## Finding the pressure at which CoRuSi2 (P4/mmm) reaches a given Fermi velocity

Consider CoRuSi2 (P4/mmm). Calculations with LDA in ABINIT are used to find the pressure at which its Fermi velocity equals 3.987 ×10⁵ m/s, to within 0.004 ×10⁵ m/s. The calculations were done on structures relaxed beforehand with a separate method, PBEsol. The setting cannot be varied freely here, because results can be obtained at 0, 3, 6, 9 and 12 GPa and at no other values.

The first run, at 0 GPa, gives 3.929 ×10⁵ m/s. With the first setting taken from one end of the range, the value it gives is too low, and so the search can only continue in one direction. Moving on to 3 GPa, we obtain 3.948 ×10⁵ m/s.

Drawing a straight line through the last two results, we expect the target near 9.2 GPa. We therefore run at 9 GPa, the closest setting available, and obtain 3.988 ×10⁵ m/s. The result lies within the tolerance, and the search for 3.987 ×10⁵ m/s is complete after three runs.